The question now is which of 12 crystals that contain indium has a band gap of 2.22 eV, to within 0.10 eV. I calculate the band gap with PBE in Quantum ESPRESSO 7.5, one candidate at a time.

I start from the formation energy of the candidates, which is known from earlier calculations:

| candidate | structure | formation energy (eV/atom) |
|---|---|---|
| CrAlInCu | P4mm | 0.09 |
| In4SbAsP2 | R3m | −0.17 |
| GaIn4As3N2 | R3m | 0.04 |
| Al2InBP4 | Pm | −0.28 |
| ScAl2Ga2In3O12 | R3 | −2.15 |
| InCu2BiO4 | P2/m | −0.98 |
| In2Si2O7 | Fd-3m | −2.11 |
| InAg2Au | P-3m1 | 0.02 |
| K4LiInF8 | C2/m | −2.73 |
| AlGaIn3As5 | Cm | −0.30 |
| Sc2Al4GaInO12 | P-1 | −2.59 |
| Mg2AlGaIn2O8 | Pm | −2.19 |

Among crystals that contain indium, a higher formation energy has mostly gone with a smaller band gap in earlier results, so I let that steer the search. The first candidate is GaIn4As3N2. It gives 0.00 eV. The result is too low. The next candidate should have a lower formation energy, so I take In2Si2O7, with −2.11 eV/atom, and obtain 1.86 eV. A straight line through the last two results puts the target at a formation energy of about −2.53 eV/atom. Of the crystals left, Sc2Al4GaInO12 comes nearest, at −2.59 eV/atom, and it gives 2.17 eV. The result lies within the tolerance of the target, which makes this the crystal I wanted.